WMo2 (Fmmm): the biaxial strain in the (100) plane required for a prescribed Fermi velocity

For WMo2 (Fmmm), we searched for the biaxial strain in the (100) plane yielding a Fermi velocity of 7.400 ×10⁵ m/s within 0.020 ×10⁵ m/s, with each run calculated at the PBE level in VASP. Runs can be carried out only at -2, -1, 0, +1 and +2 %, with no intermediate settings.

The search starts at 0 % with a result of 7.536 ×10⁵ m/s.

With the value above the target and only one point available, we added a run at -2 %, which yields 7.634 ×10⁵ m/s.

According to a linear estimate from the last two runs, the target is reached at about +2.8 %. At +2 %, the closest available setting, we find 7.209 ×10⁵ m/s.

The target thus lies between the results at 0 % and +2 %, so the next run was made at +1 %, between the two, giving 7.395 ×10⁵ m/s.

The result lies close enough to 7.400 ×10⁵ m/s to fall within the tolerance, and no further runs are needed.

Interpolated between the runs, the setting giving precisely 7.400 ×10⁵ m/s lies at about +0.96 %.